The Fermi velocity of 14 crystals of space group Cmmm is calculated one by one with PBEsol in Quantum ESPRESSO until one comes to 3.44 ×10⁵ m/s within 0.20 ×10⁵ m/s. Structures used here come from an earlier relaxation with PBE.

Candidates listed with their known mean atomic mass:

```
candidate	mean atomic mass (u)
CuPt	129.3
Ta3Nb	158.9
CoNi2Cu	60.0
TiSi	38.0
AgW	145.9
FeCoPt2	126.2
NiPtRu2	114.0
Co2PtRh	104.0
FeCoPd2	81.9
Co2PdPt	104.8
NbRe	139.6
WMo	139.9
TaMo	138.4
Ta3V	148.4
```

In earlier results for crystals of space group Cmmm, those whose mean atomic mass is higher mostly have a higher Fermi velocity. The selection follows this rule, restricted to crystals of space group Cmmm. A first calculation for CoNi2Cu yields 2.31 ×10⁵ m/s. Too low: the search moves to a higher mean atomic mass, choosing FeCoPd2 (81.9 u). The result is 2.93 ×10⁵ m/s. A linear estimate through the last two points gives a mean atomic mass of about 99.9 u, so Co2PtRh, at 104.0 u, is next. It yields 3.12 ×10⁵ m/s. The last two results, joined by a straight line, point to a mean atomic mass of about 141.2 u. Of the remaining crystals, WMo (139.9 u) is nearest, with 7.61 ×10⁵ m/s. Drawing a straight line through the last two results gives a mean atomic mass near 106.6 u. Co2PdPt, with 104.8 u, is the closest left and gives 3.06 ×10⁵ m/s. By linear estimate from the last two results, the target lies near a mean atomic mass of 107.7 u. The closest remaining candidate, NiPtRu2 at 114.0 u, gives 3.39 ×10⁵ m/s. The search stops here, since this crystal meets the target. Total: six runs.